Among 12 crystals that contain iodine, which one has an effective hole mass of 0.97 mₑ, within 0.04 mₑ? I find out with optB88-vdW calculations in SIESTA 5.4.2, one crystal at a time.

Earlier calculations give the band gap for each candidate, as listed here.

```
candidate  structure  band gap (eV)
Li2AgI3       Cmc2_1           3.15
Sb2Te2ICl       P3m1           0.63
LaIO          P4/nmm           3.18
RbPbI2Br        Pmmm           2.14
K2MgI4        I4/mmm           2.31
HfIN            R-3m           0.85
YIO           P4/nmm           3.35
CsGeI2Cl        Pmm2           0.79
CsGeI2Br        Pmm2           0.73
Ca3SnI8         P3m1           2.28
InTeI         P2_1/c           0.84
KI         rock salt           4.13
```

Earlier results for crystals that contain iodine show that those with a larger band gap mostly have a larger effective hole mass. I use this to choose the next candidate. The first candidate is YIO, and its effective hole mass comes out as 0.66 mₑ. Since the value is too low, I move to KI, whose band gap is larger at 4.13 eV. The result is 0.96 mₑ. This is the crystal I was after, which ends the search.